For 9 crystals of space group R-3m that contain nitrogen, the question is which one reaches an effective hole mass of 0.65 mₑ within 0.01 mₑ. One candidate after another is calculated with r2SCAN, using VASP. Before these calculations, all structures had been relaxed using PBE. Each candidate's band gap, from earlier calculations, appears in the table below.

| candidate | band gap (eV) |
|---|---|
| Sc8AlGaN10 | 0.636 |
| Sc5In2N7 | 1.160 |
| SiGe5N8 | 2.554 |
| ZrSi5N8 | 2.111 |
| TiSi5N8 | 1.349 |
| Y2ScInN4 | 1.240 |
| Sc4AlN5 | 0.539 |
| YGaN2 | 2.060 |
| YInN2 | 1.940 |

Among crystals of space group R-3m that contain nitrogen, a larger band gap has mostly gone with a larger effective hole mass in earlier results. The choice of candidate follows this.

Calculation begins with SiGe5N8, which gives 0.77 mₑ. The value is above the target. Moving to a smaller band gap, the search turns to YGaN2 (2.060 eV), which gives 0.72 mₑ. A linear estimate puts the target at a band gap of about 1.368 eV. Of the remaining crystals, TiSi5N8 is nearest, at 1.349 eV, and it yields 0.59 mₑ. The value is below the target. Moving to a larger band gap, the search turns to YInN2 (1.940 eV), which gives 0.66 mₑ. This crystal is therefore the one sought, and the search ends.